# Screening crystals that contain hafnium for a target shear modulus

Using UPET with PET-OMat-S, we calculate the shear modulus of 13 crystals that contain hafnium, one at a time, until one reaches 96 GPa within 6 GPa.

The table below lists the formation energy for every candidate, taken from earlier calculations.

```
candidate	structure	formation energy (eV/atom)
Hf2VC3	I4/mmm	-0.7101
HfTi3Si8	C222	-0.5170
MgHfHg6	P-6m2	0.0241
HfMoCN	P3m1	-0.6908
HfCoPtSi2	Cmme	-0.7613
ZrHfPd2Sn2	P-4m2	-0.7565
Hf3C2N	Immm	-1.3446
HfSi3Ge2C2	P3m1	0.1555
Zr2HfN3	I4/mmm	-1.8182
HfTaNb2N4	C2/m	-1.1911
Zr3Hf	Cu3Au type	0.0461
ZrHf2NiSi4	Pm	-0.5810
ZrHf2VN4	Cmmm	-1.5873
```

Earlier results for crystals that contain hafnium show that those with a higher formation energy mostly have a lower shear modulus, which guides our choice among them.

We start with Zr2HfN3, which gives 130 GPa. The value is above the target. The next candidate should have a higher formation energy. Hf3C2N has -1.3446 eV/atom, and it gives 179 GPa. Against expectation, Hf3C2N moved the result away from the target. The formation energy is clearly only part of the picture, and we continue. To bring the value down, the search moves to a higher formation energy and takes HfTi3Si8 (-0.5170 eV/atom), which gives 99 GPa. This is the crystal we were after, which completes the search.